## Tuning the density of AlIn3N4 (Pm) by strain along [100] under uniaxial stress

Using VASP 6.6.1 with PBEsol, we change the strain along [100] under uniaxial stress for AlIn3N4 (Pm) until its density lies within 0.006 g/cm³ of 6.335 g/cm³. Calculations are limited to the settings -2, -1, 0, +1 and +2 %.

At +2 %, the first result is 6.231 g/cm³. The current result is too low. Because stretching a crystal usually lowers its density, the step goes to +1 %. It gives 6.262 g/cm³. A straight line through the last two runs reaches the target near -1.4 %. The nearest available setting is -1 %, which gives 6.322 g/cm³. The target is still not reached after a step in the right direction, so the next run is at -2 %: 6.350 g/cm³. No setting reaches the target 6.335 g/cm³ within the tolerance. The target lies between the results for the neighbouring settings -2 % and -1 %, and the closer one is -1 % with 6.322 g/cm³. Linear interpolation puts the target at about -1.5 %.